Here the search runs over 13 crystals of space group Pm. The aim is a band gap of 0.418 eV, within 0.030 eV, and each candidate is calculated separately with G0W0@PBE in VASP 6.6.1. Before these calculations were made, the structures were relaxed with PBE+D3(BJ), a different method.

The mean atomic mass is already known for all candidates. It is listed in the following table.

| candidate | mean atomic mass (u) |
|---|---|
| GaInSe2 | 85.6 |
| TaVSe5 | 89.5 |
| BiSb3Te2Se4 | 114.5 |
| ScNbP2Br2 | 59.9 |
| W3MoSe4S4 | 91.0 |
| ZrPtSe2S2 | 84.7 |
| GaInS2 | 62.2 |
| WMo3Te2Se4S2 | 92.2 |
| ScNbP2I2 | 75.6 |
| WMo3Se3S5 | 72.4 |
| PtSnSe2S2 | 89.3 |
| TiPtSe2S2 | 77.5 |
| WMo3Te2SeS5 | 80.5 |

The choice is guided by what earlier results show for crystals of space group Pm: a higher mean atomic mass usually comes with a smaller band gap.

First we calculate PtSnSe2S2, which gives 0.823 eV. Since the value is too high, the next candidate is BiSb3Te2Se4, with a higher mean atomic mass of 114.5 u. Its result is 0.421 eV. This crystal is therefore the one we were looking for.